### Finding the pressure that gives HfTi3Si4 (Pmmm) a chosen lattice parameter c

The question is this. At what pressure does the lattice parameter c of HfTi3Si4 (Pmmm) reach 8.297 Å, within 0.010 Å? We answer it with LDA calculations in SIESTA. The available settings are 0, 2.5, 5 and 7.5 GPa. No others can be run.

The first run is at 0 GPa. It gives 8.376 Å. The result so far is too high. Physics gives a guide here: pressure usually shortens the lattice parameters. Following it, we choose 2.5 GPa and obtain 8.294 Å. This meets the target of 8.297 Å. We stop here. If the runs are interpolated, exactly 8.297 Å falls at about 2.41 GPa.